The aim is to find the pressure at which the mean nearest-neighbour distance of GaInBi2O6 (P-6m2) reaches 2.0856 Å, within 0.0009 Å. Calculations with PBEsol in VASP 6.6.1 answer this. Only the settings 0, 1.5, 3 and 4.5 GPa were available for the runs.

At 0 GPa, the calculation yields 2.0918 Å. The value obtained so far is too high. Since pressure usually brings the atoms closer together, the search moves to 3 GPa. This run gives 2.0792 Å. The last two runs suggest, on a straight line, a setting of about 1.5 GPa. The closest available choice is 1.5 GPa, which gives 2.0854 Å. This is close enough to the target value of 2.0856 Å. The search therefore ends.